# Finding the pressure at which Zr2HfPb3Se9 (P3m1) has a desired lattice parameter c

The aim was to find the pressure at which Zr2HfPb3Se9 (P3m1) attained a lattice parameter c of 9.2755 Å within 0.0100 Å. Calculations were performed with PBEsol in GPAW 26.7.0. Only the settings 0, 1, 2 and 4 GPa were available for the calculations.

The first run, at 0 GPa, gave 9.3973 Å. The result was too high, so the next setting was taken on the side indicated by the relation that pressure usually shortens the lattice parameters. 2 GPa was then calculated, giving 9.2810 Å. The result was accordingly accepted as matching the target of 9.2755 Å, and the search was stopped.